## Density of Ti2Pt2SiGe (P-4m2) as a function of biaxial strain in the (001) plane

The question addressed is at which biaxial strain in the (001) plane the density of Ti2Pt2SiGe (P-4m2) comes to 9.292 g/cm³, within 0.008 g/cm³. It is answered with PET-OMat-S calculations in UPET. The available settings are limited to -0.75, 0, +0.75 and +1.5 %.

At -0.75 %, a value of 9.344 g/cm³ is obtained in the first run. The value obtained so far is too high. Since stretching a crystal usually lowers its density, +0.75 % was run next, and 9.232 g/cm³ was obtained.

A straight line through the last two runs reaches the target at about -0.05 %. The nearest available setting, 0 %, gives 9.287 g/cm³. With this, 9.292 g/cm³ is reached within the tolerance, and no further setting is tried.